The longitudinal speed of sound of ScAs (rock salt) is to be brought to 6.10 km/s, within 0.08 km/s. The required share of As replaced by P is found by runs with PBEsol, done in Quantum ESPRESSO 7.5. No settings other than 0, 25, 50, 75 and 100 % can be used for the runs.

The search is started at 100 %. The result is 7.44 km/s. Too high a value was returned by the first run. That run had been made at an extreme setting. For this reason the remaining candidates all lie on one side, and 50 % is taken next. The result is 6.49 km/s. The last two runs are joined by a straight line. It meets the target at about 29 %. At 25 %, the nearest setting, 6.12 km/s is found. This lies within the tolerance of the target. The search is finished after three runs.